Which of the point defects in crystals that contain mercury has the wanted maximum gap near the Fermi level

Problem: find a crystal among 8 point defects in crystals that contain mercury with a maximum gap near the Fermi level of 0.866 eV, within 0.030 eV. Method: calculate the maximum gap near the Fermi level with r2SCAN in GPAW 26.7.0, candidate by candidate.

We begin from earlier calculations, which give the following change in volume per atom for the candidates.

| candidate | crystal structure | defect | change in volume (%) |
|---|---|---|---|
| MgHgSe2 | P6_3mc | Te-doped, cell of 32 atoms | 1.5 |
| ZnHgTeS | R3m | Al-doped, cell of 28 atoms | -0.6 |
| Ga2HgS4 | I-4 | In-doped, cell of 35 atoms | 1.3 |
| Cd3Hg2Te5 | R3m | Sb-doped, cell of 30 atoms | -0.4 |
| Cd2HgS3 | I-4m2 | Cl-doped, cell of 30 atoms | 2.0 |
| Cu2HgGeS4 | I-42m | Au-doped, cell of 32 atoms | -0.9 |
| In2HgTe4 | I-4 | 25% Zr | 1.5 |
| Zn5HgSe6 | Pm | 8.33% Cl | 2.4 |

Earlier results for point defects in crystals that contain mercury show that those with a larger change in volume per atom mostly have a larger maximum gap near the Fermi level. This guides the choice.

The first candidate is Te-doped MgHgSe2, with a maximum gap near the Fermi level of 0.691 eV.

Since the value is too low, we choose Cl-doped Cd2HgS3, whose change in volume per atom is larger, at 2.0 %. Its result is 0.879 eV.

Since this result lies within the tolerance, this crystal is the one sought.